This search asks which pressure gives VCoSe4 (Cmmm) a density of 6.69 g/cm³, to within 0.03 g/cm³. Each step is an AM05 calculation in VASP. Only the settings 0, 2.5, 5, 7.5 and 10 GPa are available for calculation.

At 7.5 GPa, the calculation returns 6.77 g/cm³. The value so far is too high. Since pressure raises the density, the next run moves to 2.5 GPa, which gives 6.50 g/cm³. Fitting a straight line to the last two runs, we expect the target at about 6.0 GPa. The run at 5 GPa, the nearest setting, returns 6.64 g/cm³. The target of 6.69 g/cm³ lies between the results for 5 GPa and 7.5 GPa, two neighbouring settings, yet neither result falls within the tolerance. The closer one is 5 GPa, with 6.64 g/cm³. A straight line between the two results reaches the target at about 6.0 GPa.